For Ga3B3P2N4 (P3m1), the pressure giving a lattice parameter c of 19.48 Å within 0.06 Å is sought through rev-vdW-DF2 calculations in VASP. Within this study, simulations are restricted to 0, 1.5, 3, 4.5 and 6 GPa.

A first calculation at 0 GPa returns 20.79 Å. Physical reasoning sets the next step: pressure usually shortens the lattice parameters. As the value is too high, the search continues at 1.5 GPa and obtains 20.33 Å. Next comes 4.5 GPa, the setting closest to the linear estimate of about 4.3 GPa. It gives 19.73 Å. From a straight line through the two latest results, the target lies near 5.8 GPa. We use 6 GPa, the closest setting, and obtain 19.52 Å. The result agrees with the target of 19.48 Å within the tolerance, and the search is complete.